**Matching a chosen minimum direct gap within crystals of space group I4_1/amd**

This search goes through 13 crystals of space group I4_1/amd one at a time, calculating the minimum direct gap with LDA in GPAW 26.7.0, until one reaches 3.2 eV within 0.1 eV. The geometries used here come from an earlier relaxation with r2SCAN. The mean atomic mass is available for all the candidates, as follows.

```json
[
  {"candidate": "MgHfN2", "mean atomic mass (u)": 58},
  {"candidate": "BaAg2O2", "mean atomic mass (u)": 77},
  {"candidate": "MgZnO2", "mean atomic mass (u)": 30},
  {"candidate": "AuF", "mean atomic mass (u)": 108},
  {"candidate": "CaZnO2", "mean atomic mass (u)": 34},
  {"candidate": "LiInSe2", "mean atomic mass (u)": 70},
  {"candidate": "BaAu2O2", "mean atomic mass (u)": 113},
  {"candidate": "AuCl", "mean atomic mass (u)": 116},
  {"candidate": "AuBr", "mean atomic mass (u)": 138},
  {"candidate": "HfZnN2", "mean atomic mass (u)": 68},
  {"candidate": "ScPO4", "mean atomic mass (u)": 23},
  {"candidate": "LiInO2", "mean atomic mass (u)": 38},
  {"candidate": "LuVO4", "mean atomic mass (u)": 48}
]
```

For crystals of space group I4_1/amd, earlier data show a smaller minimum direct gap mostly accompanying a higher mean atomic mass. That trend informs which candidate comes next. The calculation for ScPO4, the first candidate, gives 4.8 eV. Since that is too high, LiInSe2 is run next for its higher mean atomic mass (70 u). It gives 0.9 eV. A straight line through the last two results puts the target at a mean atomic mass of about 42 u. Of those left, LiInO2 (38 u) is nearest, and it gives 2.5 eV. On a straight line through the last two results, the target would lie at a mean atomic mass of roughly 24 u. Among the remaining candidates MgZnO2 comes closest, with 30 u. It gives 3.1 eV. This crystal meets the target of 3.2 eV, so no further candidates need checking.